**Selecting from crystals that contain molybdenum by volume per atom**

Calculations with PBE in the unnamed plane-wave code are run on 12 crystals that contain molybdenum in turn. The aim is a volume per atom of 12.06 Å³. The tolerance is 0.90 Å³. The following table lists the mean atomic mass of the candidates, which is already known.

```json
[
  {"candidate": "W2MoGe6", "structure": "Fmmm", "mean atomic mass (u)": 100},
  {"candidate": "Mo2Se5", "structure": "P6/mmm", "mean atomic mass (u)": 84},
  {"candidate": "Zr2BeMo3", "structure": "P-6m2", "mean atomic mass (u)": 80},
  {"candidate": "NiPdIrWMo", "structure": "Cm", "mean atomic mass (u)": 127},
  {"candidate": "MoB3P4", "structure": "P-43m", "mean atomic mass (u)": 32},
  {"candidate": "Ga5Mo", "structure": "P4/mmm", "mean atomic mass (u)": 74},
  {"candidate": "Ta3Mo", "structure": "C2/m", "mean atomic mass (u)": 160},
  {"candidate": "WMo3", "structure": "Cu3Au type", "mean atomic mass (u)": 118},
  {"candidate": "TiMo3Ge8", "structure": "C2/m", "mean atomic mass (u)": 76},
  {"candidate": "Mo2N", "structure": "I4_1/amd", "mean atomic mass (u)": 69},
  {"candidate": "Ba3Mo", "structure": "P6/mmm", "mean atomic mass (u)": 127},
  {"candidate": "Be3Mo2", "structure": "I4/mmm", "mean atomic mass (u)": 44}
]
```

Among crystals that contain molybdenum, a higher mean atomic mass mostly goes with a larger volume per atom. The search uses this to choose the next candidate.

Candidate one is TiMo3Ge8. It yields 15.57 Å³. The value exceeds the target. A crystal with a lower mean atomic mass is chosen next: Mo2N, at 69 u. It gives 12.10 Å³. Its result matches the target of 12.06 Å³ within the tolerance. This crystal is the one sought.